This search goes through 12 crystals that contain magnesium to find a band gap of 3.1 eV, within 0.1 eV. One candidate is calculated at a time, using PBE in GPAW. Before these calculations, the structures had been relaxed with r2SCAN. The mean atomic mass of every candidate is known beforehand:

```
candidate    structure  mean atomic mass (u)
MgZnTe2           R-3m                    86
MgZn8CdSe10       P3m1                    72
MgSnO2            Imma                    44
Mg3Be3Cd2S8       Cmm2                    36
Mg4TiSnO8        F-43m                    28
MgO          rock salt                    20
MgGeN2             R3m                    31
Mg2TeS          P4/mmm                    52
MgAl2C2          P-3m1                    20
MgZnGe2O4           Cm                    37
Mg2ZnCdS4         C2/m                    44
Mg3ZnSe3S           Cm                    51
```

Previous results for crystals that contain magnesium suggest a link: a higher mean atomic mass mostly comes with a smaller band gap. The choice of candidates follows this.

Mg2ZnCdS4 is calculated first. The result is 1.3 eV.

The result is below the target. A crystal with a lower mean atomic mass is next, MgO at 20 u, and it gives 4.9 eV.

Joining the last two results by a straight line suggests a mean atomic mass of about 32 u. MgGeN2, at 31 u, is the nearest remaining candidate and gives 0.3 eV.

The value lies below the target, so the next candidate needs a lower mean atomic mass. Mg4TiSnO8, with 28 u, gives 3.1 eV.

The result meets the target value 3.1 eV. This crystal is the one sought, found after four runs.